**Which of the films that contain iron has the wanted net spin moment per atom**

We have 9 films that contain iron and want one whose net spin moment per atom is 2.28 μB, plus or minus 0.01 μB. One candidate at a time, we calculate it with RPBE in SIESTA. Before these calculations, the crystal structures had already been relaxed with PBE. Each candidate's density of states near the Fermi level is already known from earlier calculations, and the table shows them.

```
candidate,crystal structure,film,DOS within 0.2 eV of the Fermi level (states/eV per atom)
FeCo(010),Cmmm,8.1 Å,0.844
FeNi(010),P4/mmm,3.6 Å,1.337
Fe4Ni3(110),C2/m,7.9 Å,1.023
Fe3Co2Ni(010),Cmmm,17.5 Å,0.909
Fe2Co5(100),–,"8 Å, Fe at the surface",1.186
FeCo5Ru(100),–,"8 Å, Ru at the surface",1.261
FeCoNi(100),Imm2,3.7 Å,1.313
MnFeCo5(100),–,"8 Å, Mn at the surface",1.098
Fe2CoNi(110),Pmmm,8.2 Å,1.160
```

So for films that contain iron, the earlier results suggest a rule: when the density of states near the Fermi level is higher, the net spin moment per atom is mostly smaller. We use that to pick candidates.

1. So we try FeCoNi(100) first, and the net spin moment per atom is 1.84 μB.
2. The result is below the target, so we pick a crystal with a lower density of states near the Fermi level, namely FeCo(010) at 0.844 states/eV per atom, and get 2.28 μB.

Since the result is within the tolerance of the target value, this is the crystal we wanted.